This entry searches 9 crystals of space group R3 for one with a mean nearest-neighbour distance of 2.112 Å, allowing 0.010 Å. I calculate candidates in turn with PBEsol+D3(BJ), using SIESTA 5.4.2.

The candidates and their known mean atomic masses are:

| candidate | mean atomic mass (u) |
|---|---|
| AlGa2InS6 | 47.4 |
| Al3GaO6 | 24.7 |
| LiAgBi2O6 | 62.9 |
| Ga3InO6 | 42.0 |
| NaLiBi2O6 | 54.4 |
| Al3InO6 | 29.2 |
| KLiBi2O6 | 56.0 |
| GaIn3O6 | 51.0 |
| LuAl3O6 | 35.2 |

Among crystals of space group R3, the mean atomic mass and the mean nearest-neighbour distance have mostly risen together in earlier results: where the mean atomic mass is higher, the mean nearest-neighbour distance is usually larger. The search uses this as a guide.

The calculation for Al3GaO6, the first candidate, gives 1.870 Å. The result is below the target. I turn to a crystal with a higher mean atomic mass, Ga3InO6 (42.0 u), which gives 1.959 Å. Since the value is too low, a higher mean atomic mass is needed. NaLiBi2O6 has 54.4 u and gives 2.115 Å. So this is the crystal that fits the target of 2.112 Å. The search ends after three runs.